Target: an in-plane stress of 1.4 GPa for ZrS3 (P2_1/m), within 0.3 GPa. To get there, the biaxial strain in the (001) plane is changed and each run is calculated in the unnamed plane-wave code with r2SCAN+D3(BJ). We can set up runs at -2, -1, +1 and +2 % and at no other setting.

First run at +2 %: 2.8 GPa.

More stretching needs more tensile stress. With the value too high, that points to -1 % as the next setting. Result: -1.6 GPa.

The last two runs, joined by a straight line, put the target near +1.0 %. Next is +1 %, the nearest available, with 1.4 GPa.

Target reached, and the search ends after three runs.